Which of 11 crystals with the cubic perovskite structure has a mean nearest-neighbour distance of 2.79 Å, within 0.01 Å? The mean nearest-neighbour distance is calculated for one candidate at a time, with PET-OMAD-S+D3(BJ) in UPET 0.3.1. For all candidates, the mean atomic mass is known beforehand. The values are listed below.

```
candidate	mean atomic mass (u)
BaTiO3	46.64
CaTiO3	27.19
CsCdCl3	70.33
SrZrO3	45.37
SrTiO3	36.70
PbTiO3	60.61
CsCdF3	60.46
SrSnO3	50.87
SrHfO3	62.82
BaSnO3	60.81
BaZrO3	55.31
```

In the earlier results for crystals with the cubic perovskite structure, the mean nearest-neighbour distance was mostly larger for crystals whose mean atomic mass is higher. This trend guided the order in which candidates were examined.

The calculation for the first candidate, CsCdF3, yields 2.40 Å. Since the value is too low, a candidate with a higher mean atomic mass is chosen. CsCdCl3 (70.33 u) gives 2.79 Å. The target 2.79 Å is thereby met, so this crystal was taken as the one looked for.